Notes on share of As replaced by P and the target Debye temperature of ScAs (rock salt)

The Debye temperature of ScAs (rock salt) should come to 501.89 K (tolerance 9.00 K). The share of As replaced by P is varied, and each setting is calculated with PET-OMAD-S in UPET. Calculations are limited to 0, 25, 50, 75 and 100 %.

Starting at 100 %, the calculation gives 517.22 K. Too high on the first run, which already used an extreme setting. The remaining choices all lie on one side. Trying 50 %: 442.83 K.

Results at 50 % and 100 % lie on either side of the target. Next, 75 %: 474.04 K. Result: no setting found. The target, 501.89 K, lies between what 75 % and 100 % give. These two are neighbours and both fall outside the tolerance. Of the two, 100 % is closer, at 517.22 K. A linear estimate places the target near 91 %.